Target: shear modulus of 58 GPa, within 2 GPa, among 11 crystals of space group R32. Method SevenNet-0, program SevenNet, one candidate per run. The mean nearest-neighbour distance of each candidate, taken from earlier calculations, is listed below.

| candidate | mean nearest-neighbour distance (Å) |
|---|---|
| ScAl3O6 | 1.9207 |
| Ba3Cu3SiGe2 | 2.7998 |
| Cr3Pt2W3 | 2.5042 |
| Al2GaInO6 | 1.9469 |
| LuYO3 | 2.2193 |
| Na3LiTa4O12 | 2.0639 |
| WTeO6 | 1.9313 |
| CdSnO3 | 2.1406 |
| MgTiO3 | 1.9897 |
| InFeO3 | 2.0824 |
| TiAlO3 | 1.9488 |

Among crystals of space group R32, earlier results indicate that a larger mean nearest-neighbour distance mostly goes with a lower shear modulus. The choice of candidates was guided by this. Na3LiTa4O12 is calculated first: 67 GPa. Too high. Next is CdSnO3, whose mean nearest-neighbour distance is larger (2.1406 Å). Result: 45 GPa. A straight line through the last two results puts the target at a mean nearest-neighbour distance of about 2.0953 Å. Of those left, InFeO3 comes nearest (2.0824 Å) and gives 57 GPa. This crystal is the one sought, and the search ends here.